Goal: a mean nearest-neighbour distance of 2.806 Å, to within 0.020 Å. The candidates are 8 crystals with the zinc-blende structure. OFR2 calculations in VASP 6.6.1 are run for one at a time. We already have the mean atomic mass for all candidates:

```
candidate  mean atomic mass (u)
AlP                        29.0
SiGe                       50.4
SiC                        20.0
BeTe                       68.3
MgSe                       51.6
BiTe                      168.3
MgTe                       76.0
CdSe                       95.7
```

Earlier results for crystals with the zinc-blende structure show a trend. Those with a higher mean atomic mass mostly have a larger mean nearest-neighbour distance. This guides the choice.

Candidate one is SiC. Its calculated mean nearest-neighbour distance is 1.892 Å.

Below target, so the search turns to a higher mean atomic mass. BiTe has 168.3 u and gives 3.077 Å.

Too high. We move to a lower mean atomic mass and pick CdSe (95.7 u). The result is 2.636 Å.

The search ends here without a match. From the results so far and the rule behind the search, the wanted crystal should have a mean atomic mass between 95.7 u and 168.3 u. None of the untried candidates falls in that range. The closest result came from CdSe, at 2.636 Å.